Which of the 16 crystals of three elements reaches a longitudinal speed of sound of 3.76 km/s, within 0.10 km/s? We answer this by calculating candidates one at a time with PET-OMAD-S+D3(BJ) in UPET 0.3.1.

The candidates and their known mean atomic mass are listed in the table.

```
candidate         structure  mean atomic mass (u)
Mg3Cd5S8                 Pm                  55.7
GaInAs2               P-4m2                  83.6
LiGaSe2               P-3m1                  58.7
NaTaO3               P4/mbm                  50.4
Ga6As5P                P3m1                  68.7
Al5AsP4                 I-4                  33.4
Cu4Br3Cl              P-43m                  66.2
AlGeP                  P3m1                  43.5
BaAg2S2               P-3m1                  83.4
Al5InP6                  Cm                  36.3
TiRhAs         half-Heusler                  75.2
KTaO3      cubic perovskite                  53.6
Cd3Te2S                P3m1                 104.1
LaOF                 P4/nmm                  58.0
YSc2N3                P-3m1                  36.8
Ge3Sn3N8                P-6                  49.0
```

Among crystals of three elements, a higher mean atomic mass has mostly gone together with a lower longitudinal speed of sound in earlier results. That trend helps decide which candidate to try next. We started with LiGaSe2, which gives 4.03 km/s. The result is above the target, which points to a crystal with a higher mean atomic mass. Next is Cu4Br3Cl (66.2 u), giving 3.73 km/s. This is within the tolerance, so this crystal is the one sought.